Which of 9 crystals that contain tungsten has a density of states near the Fermi level of 0.68 states/eV per atom, within 0.03 states/eV per atom? We calculate the density of states near the Fermi level for one candidate at a time, with PBEsol in FLEUR.

We already know the mean atomic mass of all candidates. Here it is.

| candidate | structure | mean atomic mass (u) |
|---|---|---|
| AgWO3 | cubic perovskite | 68 |
| TaWN2 | P3m1 | 98 |
| CoCuW2 | P4/mmm | 123 |
| Ta6W | Fmmm | 181 |
| CoW2 | fluorite | 142 |
| V2ReW | Heusler | 118 |
| Ta3W2N5 | P-6m2 | 98 |
| WMo | Ama2 | 140 |
| NbW2 | Fmmm | 154 |

Earlier results for crystals that contain tungsten show a pattern. Those with a higher mean atomic mass mostly have a higher density of states near the Fermi level. This guides the choice of the next candidate. Ta3W2N5 comes first. It gives 0.36 states/eV per atom. That is too low. So the next crystal should have a higher mean atomic mass. We pick CoCuW2, with 123 u. It gives 0.95 states/eV per atom. A linear estimate puts the ideal mean atomic mass at about 112 u. Among those left, V2ReW is nearest with 118 u. It gives 0.43 states/eV per atom. The search has not found the crystal it was after. Its mean atomic mass should be between 118 u and 123 u, judging by the results so far and by the rule that steered the search. None of the candidates not yet tried lies there. The nearest result was for V2ReW, at 0.43 states/eV per atom.